Selection among crystals that contain aluminium by bulk modulus

Among 8 crystals that contain aluminium, one with a bulk modulus of 115 GPa is sought. The tolerance is 4 GPa. Calculations run one by one with UPET and PET-OMAD-S.

Each candidate has a volume per atom from earlier calculations. These values are collected in the table.

| candidate | volume per atom (Å³) |
|---|---|
| Al7Sn (P4/mmm) | 17.508 |
| AlInP2 (P-4m2) | 22.765 |
| TiAl (P-3m1) | 16.390 |
| Mg2AlGaAu4 (P-6m2) | 17.700 |
| TaNb2Al2W3 (C2) | 16.063 |
| Ti2AlGa (Pmmm) | 15.410 |
| Al8Cu4AgIr3 (Cm) | 14.686 |
| YAlInN3 (C2/m) | 11.946 |

The choice of candidate follows a rule for crystals that contain aluminium. In earlier results, a larger volume per atom mostly came with a lower bulk modulus.

The calculation for Al7Sn comes first. Its bulk modulus is 71 GPa. The value is too low. The search moves to a smaller volume per atom. For Al8Cu4AgIr3, with 14.686 Å³, the result is 137 GPa. The linear estimate from the last two results is a volume per atom of roughly 15.627 Å³. Ti2AlGa, with 15.410 Å³, is the closest of those left, and its result is 114 GPa. The crystal matches the target within the tolerance. No further candidates are needed.